Target: a mean nearest-neighbour distance of 2.442 Å within 0.002 Å for GaSe (R3m). Variable: biaxial strain in the (0001) plane. Calculations: PBE+D3(BJ), VASP 6.6.1. Runs can be made only at -3, -1.5, 0, +1.5 and +3 %.

At 0 %, the first run gives 2.460 Å. The value so far is too high. Since stretching a crystal usually moves its atoms apart, the next setting is -3 %, on the side this indicates. It gives 2.442 Å. This is close enough to the target, and the search ends here after two runs.